## Searching crystals of space group P2/m for a wanted effective hole mass

The aim here is to find, among 9 crystals of space group P2/m, one with an effective hole mass of 0.826 mₑ to within 0.030 mₑ. Each candidate is calculated in turn using PBE+D3(BJ) in GPAW 26.7.0.

From earlier calculations, we have the following values of band gap for the candidates.

| candidate | band gap (eV) |
|---|---|
| Hf2PtSnS8 | 0.69 |
| ZrPtSe2S2 | 0.35 |
| GeSnS4 | 0.83 |
| HfPtS4 | 0.64 |
| BiSbTeSe2 | 0.31 |
| Ga2Te2ICl | 1.49 |
| Hf3PtS8 | 0.88 |
| Ga4TeSe2S | 0.77 |
| MgPb3I8 | 2.39 |

For crystals of space group P2/m, a larger band gap has mostly gone along with a larger effective hole mass in earlier results. That trend guides which candidate to try.

Starting with BiSbTeSe2, the calculation gives 0.124 mₑ. With the result below the target, we try Ga2Te2ICl, whose band gap of 1.49 eV is larger. Its result is 0.690 mₑ. The value falls short, so we move to MgPb3I8, with a larger band gap of 2.39 eV, and obtain 1.001 mₑ. Where does this leave the search? Judging by the results and the rule used to choose candidates, the wanted band gap lies between 1.49 eV and 2.39 eV. None of the remaining candidates sits in that window, so the search ends after three runs. The best we found was 0.690 mₑ for Ga2Te2ICl.